We look for the pressure at which ZnSnB4 (Pmmm) has a volume per atom of 9.84 Å³. A deviation of up to 0.05 Å³ is accepted. The calculations use PBEsol in GPAW 26.7.0. The available settings are limited to 0, 4, 8 and 16 GPa.

The first run is at 16 GPa. It gives 9.48 Å³.

The last value was too low. It is known that pressure lowers the volume per atom. We therefore try 8 GPa. With this setting the result is 9.87 Å³. The result falls inside the tolerance. The search is complete.